### Strain along [001] under uniaxial stress required for a target minimum direct gap in TiO2 (P4_2/mnm)

Task: find the strain along [001] under uniaxial stress at which the minimum direct gap of TiO2 (P4_2/mnm) reaches 3.201 eV, within 0.004 eV. Calculations with G0W0@PBE in ABINIT 10.8.3 answer this. Structural relaxation was done separately, with PBE, before these runs. The answer must come from runs at -2.4, -1.6, -0.8 and 0 %, since these are the only settings that can be computed.

At 0 %, the result is 3.114 eV. The opening run at the end of the available range fell short of the target. With one side excluded, −1.6 % is tried next. It gives 3.172 eV.

A straight line through the last two runs reaches the target near −2.40 %. The nearest available setting, −2.4 %, gives 3.199 eV. That meets the target within the tolerance. The search stops here after three runs.